For CdPbTeSe (R3m), we vary the pressure and calculate the band gap with r2SCAN in GPAW until it meets 0.206 eV, within 0.008 eV. We can run calculations only at 0, 1.5, 3 and 4.5 GPa.

A first run at 0 GPa returns 0.318 eV. The first run uses a setting at the end of the available range and gives a value that is too high. Only settings on one side remain, so the next run uses 1.5 GPa, which gives 0.261 eV.

The last two runs, joined by a straight line, point to roughly 2.9 GPa. At 3 GPa, the nearest available setting, the result is 0.204 eV. With the result inside the tolerance around the target of 0.206 eV, the search finishes after three runs.